For SiS2 (Ibam), the pressure is sought at which the minimum direct gap equals 2.76 eV to within 0.03 eV. The runs were made in Quantum ESPRESSO with r2SCAN. Before the values were calculated, the structures were relaxed with PBE+D3(BJ). Only the settings 0, 2, 4 and 8 GPa are available for the runs.

A first run was made at 0 GPa, giving 3.35 eV.

Since the first run, at an extreme setting, gave a value that was too high, the settings on one side only are left. The next run is made with 4 GPa, giving 3.16 eV.

The direction of the last step was correct, but it did not go far enough. At 8 GPa, further on, 2.76 eV was obtained.

The value is accepted, since it falls within the tolerance of the target. The search ends after three runs.